Choosing the biaxial strain in the (0001) plane at which Ru4SiGe3 (R3) attains a required in-plane stress

For Ru4SiGe3 (R3), which biaxial strain in the (0001) plane gives an in-plane stress of 7.731 GPa, within 0.800 GPa? We answer this with calculations in VASP 6.6.1, using r2SCAN. Calculations can be run only at the following settings: -2, -1, +1 and +2 %.

The search starts at +1 %. The result there is 3.967 GPa. As things stand the result is too low. We know that more stretching needs more tensile stress, and this points towards +2 %. That setting gives 7.619 GPa. The result falls within the tolerance, so no further runs are needed. In all, two runs were made.